This search goes through 12 sheets that contain niobium looking for a work function of 5.80 eV, within 0.04 eV. We run PBE+D3(BJ) in GPAW on one candidate at a time. From previous calculations we know the mean nearest-neighbour distance for every candidate. Here they are:

```
candidate,form,mean nearest-neighbour distance (Å)
NbMoS4,2 layers,2.418
NbWSe3S,2 layers,2.491
NbW2S6,2 layers,2.412
Nb3MoS8,2 layers,2.438
Nb3Br8,3 layers,2.621
HfNbSe4,2 layers,2.618
HfNb3S8,single layer,2.483
NbWSe2S2,2 layers,2.462
NbMoSe4,single layer,2.551
TaNbO4,single layer,2.026
YNbSe4,single layer,2.632
NbS2,"turned 180°, S over a hollow",2.465
```

Among sheets that contain niobium, a larger mean nearest-neighbour distance has mostly gone with a smaller work function in earlier results, so that is our guide here.

First up is YNbSe4, with a work function of 5.69 eV. That is too low, so we moved to a crystal with a smaller mean nearest-neighbour distance: Nb3Br8, at 2.621 Å. It gives 4.40 eV. The result for Nb3Br8 moved away from the target, against the rule of thumb, so the mean nearest-neighbour distance is not all that matters. We carry on with the search. Since we fell short, the next candidate is NbW2S6, whose mean nearest-neighbour distance is smaller at 2.412 Å. It comes out at 5.81 eV. This is the one we were looking for, found after three runs.